Finding a crystal with a chosen density among crystals of four elements

The task is to find, among 11 crystals of four elements, one whose density is 5.14 g/cm³ to within 0.10 g/cm³. Each candidate is calculated in turn with LDA in CP2K 2026.2.

The table below lists the mean atomic mass of each candidate, which is already known.

| candidate | mean atomic mass (u) |
|---|---|
| ZnHgSeS (R3m) | 94.25 |
| Y4Al4SiGe3 (Amm2) | 59.13 |
| Al3Ga2Sb2P3 (R3m) | 55.68 |
| AlGa2P2N (I-4m2) | 40.40 |
| KNaZrN2 (P-4m2) | 36.27 |
| Al2GaInSb4 (Pm) | 90.69 |
| Si3Ge6Sn2Pb (Cm) | 80.39 |
| Zn2CdSnO4 (P3m1) | 53.23 |
| GaBPN (P3m1) | 31.38 |
| MgAl2Se2S2 (R-3m) | 42.90 |
| AlSbTeSe2 (R3m) | 86.86 |

We can use what is known about crystals of four elements. In earlier results, those with a higher mean atomic mass mostly had a higher density, and we choose the next candidate accordingly.

The first candidate is Al3Ga2Sb2P3, and its density comes out as 4.02 g/cm³. We fell short, so next comes Si3Ge6Sn2Pb, whose mean atomic mass of 80.39 u is higher. Its result is 5.58 g/cm³. Since we are above the target, we move to a lower mean atomic mass. The candidate is Y4Al4SiGe3 (59.13 u), and it gives 5.15 g/cm³. This crystal meets the target of 5.14 g/cm³ within the tolerance, so it is the one we were looking for. The search took three runs.